At which strain along [0001] under uniaxial stress does the transverse strain of GeSn2Pb5 (P3m1) reach −0.39 %, within 0.04 %? We answer this with PET-OMat-S calculations in UPET. The accessible settings are restricted to -1.5, -0.75, +0.75 and +1.5 %.

Starting from −1.5 %, the calculation gives 0.36 %. The value obtained so far is too high. It is known that a crystal that is stretched in one direction usually shrinks across it, so the search moves to −0.75 % and obtains 0.18 %. A straight line through the last two runs reaches the target at about +1.63 %. The nearest available setting, +1.5 %, gives −0.40 %. No further adjustment is required, as this result meets the tolerance.

For reference, each run is listed below in order of execution.

| strain (%) | transverse strain (%) |
|---|---|
| −1.5 | 0.36 |
| −0.75 | 0.18 |
| 1.5 | −0.40 |